## Tuning the minimum direct gap of LiH (rock salt) by thickness of a film with (001) faces

The aim is to find the thickness of a film with (001) faces at which the minimum direct gap of LiH (rock salt) reaches 3.14 eV, within 0.01 eV. This is determined by calculations with rSCAN in GPAW. The setting can take only the values 4, 10.1, 16.1 and 22.1 Å, and no others are available for calculation.

The search begins at 10.1 Å, where the result is 3.33 eV. With the value too high and the trend unknown, the next run is placed at 4 Å, giving 4.29 eV. The last step went the wrong way, so the next run is made on the other side, at 16.1 Å. It gives 3.17 eV. The last step went the right way but not far enough, so the next run is made further on, at 22.1 Å. It gives 3.14 eV. The target of 3.14 eV is reached at 22.1 Å, with a value of 3.14 eV. This completes the search after four runs.